**Finding the strain along [010] under uniaxial stress that gives CaZr3Pb2O9 (Amm2) a desired uniaxial stress**

The question addressed here is at which strain along [010] under uniaxial stress the uniaxial stress of CaZr3Pb2O9 (Amm2) reaches 3.48 GPa, within 0.40 GPa, and it is answered by PBEsol calculations in Quantum ESPRESSO 7.5. Calculations are available only at -2, -1, +1 and +2 %, so the answer can be given only in terms of these settings.

The first setting tried is -1 %, which gives -1.80 GPa.

The present value is too low. Given that more stretching needs more tensile stress, the appropriate step is towards +1 %, and the run at that setting returned 1.80 GPa.

Drawing a straight line through the two most recent runs places the target at roughly +1.9 %, so the next run is made at the nearest available setting, +2 %, and gives 3.60 GPa.

No further calculation is required, as this result already lies within the tolerance.